Which of 12 crystals that contain tellurium has a Young's modulus of 59.75 GPa, within 4.00 GPa? The Young's modulus is calculated with PBEsol in GPAW, one candidate at a time.

Previous calculations provide the following volume per atom for the candidates.

```
candidate              volume per atom (Å³)
SrLi3GaTe4 (P-43m)                    30.80
BaLi3GaTe4 (P-43m)                    32.57
BaTeS2 (P-42_1m)                      25.68
Cd4TeS3 (Pmm2)                        26.66
Li2Ga2Te3Se (Fmm2)                    27.42
MgTe (NiAs type)                      25.74
SnPb3Te4 (Cmmm)                       32.65
Ge2TeSe (P4/mmm)                      23.64
Hg4TeS3 (P3m1)                        27.67
Li3NbTe3S (R3m)                       32.31
TiFeTe (half-Heusler)                 16.34
NaAlTe2 (I4/mcm)                      27.85
```

Previous results on crystals that contain tellurium indicate that the Young's modulus is mostly lower when the volume per atom is larger. This trend directs the search. The calculation for SrLi3GaTe4 comes first and yields 25.95 GPa. Below target, so the next candidate is NaAlTe2, with a smaller volume per atom of 27.85 Å³. It gives 24.11 GPa. The result for NaAlTe2 moved away from the target, against the rule of thumb. The volume per atom alone does not decide the outcome. The search continues. Since the value is below the target, the search moves to a smaller volume per atom. BaTeS2, at 25.68 Å³, yields 73.95 GPa. A straight line through the two latest results gives a volume per atom of about 26.30 Å³. Cd4TeS3 comes nearest with 26.66 Å³, and its result is 45.51 GPa. The last two results define a straight line that reaches the target at a volume per atom of about 26.17 Å³. The next candidate, MgTe (25.74 Å³), gives 60.82 GPa. This crystal is the one sought, and the search stops after five runs.